## Search for the pressure that gives NiPdRh4S8 (F-43m) the wanted volume per atom

Here the question is at what pressure the volume per atom of NiPdRh4S8 (F-43m) comes to 16.591 Å³ within 0.040 Å³, and it is answered by PBE calculations run in VASP. Only the settings 0, 1.5, 3 and 6 GPa were accessible in the calculations.

Starting at 0 GPa, the calculation yields 17.002 Å³.

Given that pressure lowers the volume per atom, and that the value so far is too high, the next setting is 3 GPa. It gives 16.605 Å³. Since this is within the tolerance, no further runs are needed, and the search is complete after two runs.